This record follows a search for the biaxial strain in the (001) plane that brings the density of Nb2PdPtSi2 (Pmn2_1) to 9.70 g/cm³, within 0.02 g/cm³. All runs used PET-OMat-S in UPET 0.3.1. Results can be looked up for the settings 0, +1, +2 and +3 %, but not for any intermediate setting.

A first calculation at 0 % yields 9.81 g/cm³. At this point the result is too high. It is known that stretching a crystal usually lowers its density. The search therefore continues with +2 %, and the value becomes 9.58 g/cm³. From a linear estimate based on the last two runs, the target should lie at about +1.0 %. Running at +1 %, the closest available setting, gives 9.69 g/cm³. This is within the tolerance, so the search stops here.